Sought is a crystal among 11 films with (11-20) faces whose surface energy lies within 0.080 J/m² of 0.607 J/m². Calculations use r2SCAN in VASP 6.6.1, one candidate after another. From earlier calculations, the candidates have the mean nearest-neighbour distances shown in the table.

```
candidate       crystal structure   film  mean nearest-neighbour distance (Å)
Zn2BeS3(11-20)               P3m1  5.5 Å                               2.1606
HfSiC2(11-20)                 R3m  9.9 Å                               1.9265
TaWN2(11-20)                P-6m2  5.8 Å                               2.0906
InBiTe2(11-20)               R-3m  6.7 Å                               3.1044
Cd2PI(11-20)                 P3m1  6.5 Å                               2.5720
CuAg(11-20)                  R-3m  5.5 Å                               2.5630
TaB2(11-20)                P6/mmm  9.3 Å                               1.9832
NiSb(11-20)             NiAs type  3.9 Å                               2.4793
SrHfSb2(11-20)               R-3m  4.2 Å                               2.9253
MgPbSe2(11-20)               R-3m  4.1 Å                               2.6246
Nb2CS(11-20)             P6_3/mmc  8.2 Å                               2.2432
```

Guide for the choice: in earlier results for films with (11-20) faces, the surface energy is mostly lower where the mean nearest-neighbour distance is larger.

Starting with Nb2CS(11-20), the result is 2.058 J/m². Since the value is too high, the search moves to a larger mean nearest-neighbour distance. The choice is SrHfSb2(11-20) (2.9253 Å), which gives 0.619 J/m². Since this result meets the target within the tolerance, this crystal is the answer.